At what share of Pb replaced by Sn does SrPb3 (Cu3Au type) arrive at a formation energy of -0.4897 eV/atom, give or take 0.0060 eV/atom? The search below answers this with WC calculations in SIESTA. Runs are available at 0, 33.3, 66.7 and 100 % and at no other settings.

The first run, at 66.7 %, gives -0.4799 eV/atom. That is too high, but a single run does not reveal which way to go, so a second run follows at 33.3 %. It gives -0.4570 eV/atom. That moved away from the target, so the search turns around and tries 100 % on the other side, obtaining -0.5075 eV/atom. Settings 66.7 % and 100 % sit next to each other in the available range, and the target of -0.4897 eV/atom falls between their results. Neither is close enough to count, however. The best that can be offered is 66.7 %, which gives -0.4799 eV/atom, together with a linear estimate of about 79 % for where the target would be reached.

Taken together, the calculations described so far appear in the following table in the order in which they were run.

```json
[
  {"share replaced (%)": 66.7, "formation energy (eV/atom)": -0.4799},
  {"share replaced (%)": 33.3, "formation energy (eV/atom)": -0.4570},
  {"share replaced (%)": 100, "formation energy (eV/atom)": -0.5075}
]
```